### Searching crystals of two elements for a chosen maximum zone-centre phonon frequency without LO shift

The question is which of 12 crystals of two elements reaches a maximum zone-centre phonon frequency without LO shift of 255.05 cm⁻¹, to within 10.00 cm⁻¹. Each candidate is calculated separately with vdW-DF-cx, using SIESTA. The table below lists the mean atomic mass of each candidate, which is already known.

| candidate | structure | mean atomic mass (u) |
|---|---|---|
| CoNi | P4/mmm | 59 |
| SnO2 | fluorite | 50 |
| HfHg2 | cubic Laves | 193 |
| ZrN | rock salt | 53 |
| GaSb | wurtzite | 96 |
| TiSn | P6_3/mmc | 83 |
| TiO2 | fluorite | 27 |
| Si7Ge | P-4m2 | 34 |
| MgIn3 | Cu3Au type | 92 |
| MgSc | CsCl type | 35 |
| InS | P6_3/mmc | 73 |
| WSe3 | P6/mmm | 105 |

Among crystals of two elements, a higher mean atomic mass mostly goes with a lower maximum zone-centre phonon frequency without LO shift, as earlier results show. We use this to choose among the candidates.

The first calculation is for WSe3 and gives 265.45 cm⁻¹.

To lower the result, we choose a higher mean atomic mass. The candidate HfHg2 (193 u) gives 250.13 cm⁻¹.

This matches the target of 255.05 cm⁻¹ within the tolerance, so this crystal is the one we are looking for.